This study identifies, by calculation, the pressure required for the lattice parameter a of Cd3Te2S (Cm) to equal 19.308 Å within 0.010 Å. All runs use Stillinger-Weber as implemented in LAMMPS. No settings other than 0, 0.5, 1 and 2 GPa were included in the calculations.

An initial run at 0 GPa yields 19.379 Å. The present value is too high. Because pressure usually shortens the lattice parameters, the appropriate next setting is 0.5 GPa, and this yields 19.314 Å. Agreement with 19.308 Å is thus achieved within the tolerance, concluding the search after two runs.